Among 9 crystals with the half-Heusler structure that contain antimony, you look for an elastic constant C12 of 117.45 GPa, with a tolerance of 2.00 GPa. The calculations run one by one in SevenNet with SevenNet-l3i5. Earlier calculations give the mean nearest-neighbour distance for every candidate. We collect these values in the following table.

```
candidate  mean nearest-neighbour distance (Å)
MnPtSb                                   2.699
MgPtSb                                   2.753
CuPtSb                                   2.647
TaFeSb                                   2.579
ScPtSb                                   2.769
YNiSb                                    2.754
YPtSb                                    2.869
VFeSb                                    2.506
VNiSb                                    2.556
```

Earlier results for crystals with the half-Heusler structure that contain antimony show that a larger mean nearest-neighbour distance mostly goes with a lower elastic constant C12. We use this to choose the next candidate.

1. The search begins with YNiSb. The calculation yields an elastic constant C12 of 66.53 GPa.
2. To raise the value, you take VNiSb, with a smaller mean nearest-neighbour distance (2.556 Å), and obtain 86.83 GPa.
3. That is too low, so the next candidate has a smaller mean nearest-neighbour distance: VFeSb, with 2.506 Å. It gives 157.23 GPa.

None of the untried candidates has a mean nearest-neighbour distance between 2.506 Å and 2.556 Å, the range that the results and the search rule point to. The search therefore ends without a match after three runs. The closest value comes from VNiSb: 86.83 GPa.